At which share of S replaced by Te does the mean nearest-neighbour distance of Mg2SeS (R-3m) reach 2.7255 Å? A deviation of 0.0080 Å is allowed. The runs use PET-OMAD-S in UPET. The settings at which a calculation may be performed are restricted to 0, 25, 50, 75 and 100 %.

The first run is at 100 %. It gives 2.8085 Å. The first run used a setting at one end of the range. Its result was too high. Only settings on one side remain. The next run uses 50 %. It gives 2.7216 Å. This result is within the tolerance. In total the search used two runs.